# Screening crystals with the antifluorite structure for a given value of density

This section searches 9 crystals with the antifluorite structure for one whose density is 7.438 g/cm³, within 0.400 g/cm³. Each candidate is calculated in turn with PBE in VASP. The table below gives the known mean atomic mass of each candidate.

```
candidate,mean atomic mass (u)
Ta2H,121
Cd2Se,101
W2S,133
V2Si,43
Al2Cu,39
Cr2Pd,70
Mo2Ge,88
Cu2O,48
Zn2N,48
```

The search is guided by earlier results for crystals with the antifluorite structure, in which those with a higher mean atomic mass mostly also have a higher density. For the first candidate, Al2Cu, the calculated density is 4.022 g/cm³. This is below the target, and Mo2Ge is chosen next for its higher mean atomic mass of 88 u. It yields 8.334 g/cm³. A straight line through the last two results puts the target at a mean atomic mass of about 78 u. Of the candidates left, Cr2Pd comes nearest (70 u), and it gives 7.418 g/cm³. This is the crystal sought, since its result meets the target of 7.438 g/cm³.